The question addressed here is which of 11 crystals of space group Cmmm reaches a density of 8.98 g/cm³, with a tolerance of 0.20 g/cm³. It is answered by calculating the density with vdW-DF-cx in SIESTA, candidate by candidate. The values of the mean atomic mass, known beforehand for all candidates, are given in the table below.

```
candidate  mean atomic mass (u)
LiLa4AgO8                  57.0
Al3Rh5                     74.4
S                          32.1
YAl3N4                     28.2
KAl2TlF8                   37.5
LiLa4CuO8                  53.9
Ta2MoO8                    53.3
NbW                       138.4
KAl2TlH8                   25.5
LiLa4AuO8                  63.4
TiGeO4                     30.7
```

Previous results for crystals of space group Cmmm suggest that the density is mostly higher when the mean atomic mass is higher, and the candidates are chosen accordingly. LiLa4AuO8 is taken as the starting candidate, and its density is found to be 7.60 g/cm³. This lies below the target. With its higher mean atomic mass of 74.4 u, Al3Rh5 is calculated next and gives 9.06 g/cm³. With this result inside the tolerance, the crystal sought has been found after two runs.